## Search over biaxial strain in the (11-20) plane for a chosen in-plane stress of SiSn (P3m1)

We want the biaxial strain in the (11-20) plane at which SiSn (P3m1) has an in-plane stress of 1.360 GPa, to within 0.200 GPa. To find it we run GFN1-xTB in tblite at several settings. The setup allows runs at -2, -1, +1 and +2 % and at nothing in between.

Starting point: -2 %, which gives -1.677 GPa. The value so far is too low. Since more stretching needs more tensile stress, the next setting to try is +1 %, which gives 0.951 GPa. The value moved toward the target but did not reach it, so we push on to +2 %. The result is 1.902 GPa. The search ends without a match. The target of 1.360 GPa lies between the results for +1 % and +2 %, which are neighbouring settings, but neither result is within the tolerance. The closer one is +1 %, with 0.951 GPa. A straight line between the two results reaches the target at about +1.4 %.